Which of 11 films with (11-20) faces has an ionisation energy of 6.044 eV within 0.070 eV? To answer this, candidates were calculated one after another using LDA as implemented in CP2K. The atomic positions and cell parameters used were those obtained from a previous PBEsol relaxation.

The table below gives the band gap of each candidate, taken from earlier calculations.

```json
[
  {"candidate": "InTlS2(11-20)", "crystal structure": "R-3m", "film": "3.8 Å", "band gap (eV)": 1.507},
  {"candidate": "Si5Ge4C(11-20)", "crystal structure": "R3m", "film": "3.8 Å", "band gap (eV)": 0.604},
  {"candidate": "GaInCu2O4(11-20)", "crystal structure": "P-3m1", "film": "4.7 Å", "band gap (eV)": 0.264},
  {"candidate": "ScAlN2(11-20)", "crystal structure": "R-3m", "film": "6.1 Å", "band gap (eV)": 1.160},
  {"candidate": "Si3GeSnC3(11-20)", "crystal structure": "R3m", "film": "6.7 Å", "band gap (eV)": 0.205},
  {"candidate": "MgZnO2(11-20)", "crystal structure": "P3m1", "film": "8.2 Å", "band gap (eV)": 2.013},
  {"candidate": "ScGaN2(11-20)", "crystal structure": "R-3m", "film": "7.8 Å", "band gap (eV)": 0.757},
  {"candidate": "GaInSb2(11-20)", "crystal structure": "R3m", "film": "11.2 Å", "band gap (eV)": 0.479},
  {"candidate": "CdPbTe2(11-20)", "crystal structure": "R-3m", "film": "8.8 Å", "band gap (eV)": 0.423},
  {"candidate": "Al2PN(11-20)", "crystal structure": "P3m1", "film": "8.6 Å", "band gap (eV)": 1.042},
  {"candidate": "ZnCd3Se4(11-20)", "crystal structure": "P3m1", "film": "8.4 Å", "band gap (eV)": 1.604}
]
```

Previous results for films with (11-20) faces show a general tendency for the ionisation energy to be higher when the band gap is larger, and candidates were chosen with this in mind.

The calculation for Si5Ge4C(11-20), the first candidate, gives 5.116 eV.

The result is under the target, so we moved to InTlS2(11-20), a crystal with a larger band gap (1.507 eV). Its value is 5.944 eV.

From the last two results, a linear estimate gives a band gap of approximately 1.616 eV. Among the candidates not yet calculated, ZnCd3Se4(11-20) (1.604 eV) is nearest, and its value is 5.927 eV.

For ZnCd3Se4(11-20), the value departs from the target instead of approaching it. The band gap alone therefore does not account for the trend. Since the result is too low, a candidate with a larger band gap was selected, namely MgZnO2(11-20) (2.013 eV), which gives 6.014 eV.

The search thus ends with this crystal, whose value agrees with the target of 6.044 eV within the tolerance.